One at a time, 10 films with (10-10) faces are calculated with PBEsol in the unnamed plane-wave code until one has an ionisation energy of 4.4 eV, within 0.1 eV.

Each candidate has a known mean nearest-neighbour distance from earlier calculations. They are as follows.

\begin{tabular}{lrrr}
\hline
candidate & crystal structure & film & mean nearest-neighbour distance (Å) \\
\hline
Cs3RbI2Br2(10-10) & R-3m & 6.0 Å & 3.4593 \\
BaNaP(10-10) & P-62m & 20.4 Å & 3.0381 \\
MgZn2Cd3O6(10-10) & P31m & 5.1 Å & 1.9496 \\
MgCdO2(10-10) & R-3m & 3.6 Å & 2.0806 \\
Li7La3Cu2Bi6(10-10) & – & 12 Å, Cu at the surface & 2.7477 \\
Mg3Zn2CdO6(10-10) & P31m & 14.9 Å & 1.9597 \\
K2HfSb2S6(10-10) & P-3 & 17.6 Å & 2.6077 \\
WTeO6(10-10) & R-3 & 5.9 Å & 1.7967 \\
InAs(10-10) & wurtzite & 7.5 Å & 2.5951 \\
GaN(10-10) & – & 14 Å, Ga at the surface & 1.9022 \\
\hline
\end{tabular}

Earlier results for films with (10-10) faces show that those with a larger mean nearest-neighbour distance mostly have a lower ionisation energy. This guides the choice here, though the rule is drawn from films with (10-10) faces only.

1. First candidate: MgCdO2(10-10). It gives 5.0 eV.
2. Above the target, so the search moves to a larger mean nearest-neighbour distance. InAs(10-10), with 2.5951 Å, gives 4.9 eV.
3. That is too high, so next comes a crystal with a larger mean nearest-neighbour distance: Li7La3Cu2Bi6(10-10), at 2.7477 Å. It gives 4.4 eV.

This crystal is the one sought. The search is complete after three runs.